At what pressure does Mo2SiGe3 (Pm) have a lattice parameter c of 8.5570 Å, within 0.0090 Å? PW91 runs in SIESTA are used to find out. At 0, 5, 10 and 15 GPa a run is possible, and at no other setting.

A first calculation at 10 GPa returns 8.4947 Å. Because pressure usually shortens the lattice parameters, a value that is too low calls for a move toward 0 GPa. There the result is 8.6301 Å.

The last two results, joined by a straight line, point to about 5.4 GPa. At 5 GPa, the closest setting, the value is 8.5598 Å. This lies within the tolerance. Done in three runs.